The task is to find the biaxial strain in the (0001) plane at which CrB2 (P6/mmm) has a maximum zone-centre phonon frequency without LO shift of 957 cm⁻¹, to within 8 cm⁻¹. The maximum zone-centre phonon frequency without LO shift is calculated with PET-OMat-S in UPET. We are restricted to runs at -1.5, 0, +1.5 and +3 %.

Starting at +1.5 %, we obtain 844 cm⁻¹. Since the result is too low and one point alone does not give a direction, a second run follows at 0 %. The result is 903 cm⁻¹. A straight line through the last two runs reaches the target at about -1.4 %. The nearest available setting is -1.5 %, which gives 959 cm⁻¹. No more runs are needed, since this result is within the tolerance of the target.